Finding the share of Ir replaced by Cu that gives Ir (fcc) a chosen bulk modulus

The aim of this experiment is to find the share of Ir replaced by Cu at which Ir (fcc) has a bulk modulus of 366.5 GPa, with a tolerance of 10.0 GPa. The runs use PBEsol in VASP 6.6.1. Within this protocol, a run can be made at each of 0, 25, 50, 75 and 100 %, and at no setting outside this list.

We begin at 25 %, which yields 321.1 GPa. The value is too low so far. To learn how it responds, the next run is at 75 %, giving 216.8 GPa. A linear estimate from the last two points puts the target near 3 %, so the run is made at 0 %, the closest setting available, and gives 391.4 GPa. No available setting meets the target. The neighbouring settings 0 % and 25 % give results on either side of 366.5 GPa, yet both fall outside the tolerance. Of the two, 0 % comes closest at 391.4 GPa, and linear interpolation places the target at about 9 %.

For reference, every run from the steps above is collected here in the order it was made.

| share replaced (%) | bulk modulus (GPa) |
|---|---|
| 25 | 321.1 |
| 75 | 216.8 |
| 0 | 391.4 |